Target: a density of 4.29 g/cm³ within 0.10 g/cm³, among 10 crystals that contain beryllium. Each candidate was calculated individually with PBE using VASP.

The following table lists the known mean atomic mass of each candidate.

\begin{tabular}{lr}
\hline
candidate & mean atomic mass (u) \\
\hline
BeSi2Br (P6/mmm) & 36.3 \\
Be3SbP (Pm-3m) & 36.0 \\
BeSe4 (P4/mmm) & 65.0 \\
ZnBe2O3 (P3m1) & 21.9 \\
NaBe2 (P4/mmm) & 13.7 \\
BeRh3 (Cu3Au type) & 79.4 \\
KBeBr (P4/nmm) & 42.7 \\
MgBe (P4mm) & 16.7 \\
ZnBe4Te (P3) & 38.2 \\
Be3B2Cl3 (P4/mmm) & 19.4 \\
\hline
\end{tabular}

The choice of candidates relied on earlier results for crystals that contain beryllium, in which the density is mostly higher where the mean atomic mass is higher.

Starting with Be3B2Cl3, the density comes out as 2.01 g/cm³.

Since the value falls short of the target, ZnBe4Te was taken next because of its higher mean atomic mass of 38.2 u. The result is 4.31 g/cm³.

The result matches the target of 4.29 g/cm³ within the tolerance, so this is the crystal sought.